Among 11 films that contain nitrogen, we looked for one with an ionisation energy of 6.30 eV, allowing 0.10 eV, and evaluated the candidates one by one with LDA in CP2K. Each structure was first relaxed with PBE, and these calculations started from the result.

The table below lists the band gap of each candidate, as known from earlier calculations.

\begin{tabular}{lrrr}
\hline
candidate & crystal structure & film & band gap (eV) \\
\hline
Sc3AlN4(11-20) & R-3m & 7.8 Å & 0.15 \\
BN(110) & zinc blende & 5.1 Å & 2.43 \\
AlGaIn3As3N2(010) & Cm & 3.9 Å & 1.73 \\
Al5InN6(10-10) & P31m & 9.6 Å & 2.39 \\
AlGaIn2N4(11-20) & P3m1 & 8.4 Å & 0.74 \\
Al2Ga2PN3(11-20) & P3m1 & 8.3 Å & 0.74 \\
YN(110) & rock salt & 6.9 Å & 0.97 \\
Sc5PN4(001) & I4/m & 4.8 Å & 0.43 \\
YScAlN3(100) & C2/m & 14.4 Å & 0.91 \\
GeSnN2(010) & Ima2 & 11.7 Å & 0.71 \\
MgGeN2(010) & Pna2\_1 & 10.0 Å & 2.00 \\
\hline
\end{tabular}

The choice is guided by earlier results for films that contain nitrogen, in which a larger band gap mostly came with a higher ionisation energy.

1. A first calculation for MgGeN2(010) yields an ionisation energy of 5.79 eV.
2. Since the result is too low, we chose Al5InN6(10-10), whose band gap is larger at 2.39 eV, and obtained 6.28 eV.

The result falls within the tolerance, so this is the crystal the search was looking for.